The task is to find the share of Cl replaced by Br giving LiCl (rock salt) a density of 3.1 g/cm³, to within 0.1 g/cm³. Runs are done with r2SCAN in GPAW. Only the settings 0, 25, 50, 75 and 100 % are available for runs.

The first result, at 100 %, is 3.5 g/cm³. Result of the first run: too high, at the end of the range of settings. The search therefore continues on the one remaining side, with 50 %, which gives 2.9 g/cm³.

A straight line through the last two results meets the target at about 67 %, so we run at the nearest available setting, 75 %, and get 3.2 g/cm³. That lies within tolerance of the target of 3.1 g/cm³. The search ends after three runs.